Finding the thickness of a film with (11-20) faces that gives AlBN2 (P3m1) the wanted band gap

Here the target is a band gap of 2.67 eV for AlBN2 (P3m1), within 0.04 eV, and the quantity we vary is the thickness of a film with (11-20) faces. Calculations are done with TPSS in VASP 6.6.1. The crystal structures had been relaxed with r2SCAN before these calculations. Keep in mind that calculations are available only at 4.3, 5.7, 7.1 and 8.6 Å, so the answer has to be one of these settings.

The calculation at 4.3 Å comes out at 2.10 eV. A value that is too low at an extreme setting leaves only one direction open. Accordingly, 7.1 Å was examined next, and it gave 2.67 eV. The target is met within the tolerance, and the search is complete.